**Finding the biaxial strain in the (11-20) plane that gives Zr5Al2C3 (R-3m) a chosen volume per atom**

For Zr5Al2C3 (R-3m), a volume per atom of 16.17 Å³ is targeted, with a tolerance of 0.04 Å³. The biaxial strain in the (11-20) plane is varied, and each setting is calculated with PET-MAD-S 1.6 in UPET. The available runs cover the settings -1.6, -0.8, 0, +0.8 and +1.6 %. No other setting can be run.

At 0 %, the result is 16.58 Å³.
The last result was too high. The correction follows from the fact that stretching a crystal usually gives it more volume. The next run was made at −0.8 %. This gave 16.37 Å³.
Drawing a straight line through the last two points places the target near −1.56 %. At −1.6 %, the nearest setting, the result is 16.18 Å³.
This result lies within the tolerance, so the search ends here.

The complete set of runs is given below in the order of execution.

| strain (%) | volume per atom (Å³) |
|---|---|
| 0 | 16.58 |
| −0.8 | 16.37 |
| −1.6 | 16.18 |